Determination of the pressure at which Sc2SeS2 (I-4m2) attains a given minimum direct gap

Calculations with r2SCAN in GPAW are used to determine the pressure at which the minimum direct gap of Sc2SeS2 (I-4m2) equals 0.803 eV, within 0.010 eV. All structures used here had been relaxed beforehand, with LDA. It is assumed that runs are possible at 0, 1.5, 3 and 6 GPa and at no other settings.

A starting value of 0.830 eV is obtained at 0 GPa. A result that is too high was obtained at the extreme setting used first. Hence only the settings on the remaining side need be considered. With 1.5 GPa, the value 0.771 eV is found. The search is ended without success. Although 0.803 eV is bracketed by the results for 0 GPa and 1.5 GPa, both lie outside the tolerance. The best available setting is 0 GPa, with 0.830 eV, while interpolation suggests that the target would be reached at about 0.7 GPa.